We want to find the biaxial strain in the (0001) plane at which Al2O3 (R-3c) has a minimum direct gap of 6.16 eV, to within 0.04 eV, using PBE+D3 in SIESTA. The geometries were taken from an earlier relaxation with PBE. The calculations can only be carried out at -1.6, -0.8, 0, +0.8 and +1.6 %, so the answer has to come from among these settings.

At 0 %, the first calculation yields 5.84 eV. Because the result is too low and the trend is not yet known, a second calculation follows at -1.6 %, with 6.14 eV. That is close enough to the target of 6.16 eV, and no further runs are needed.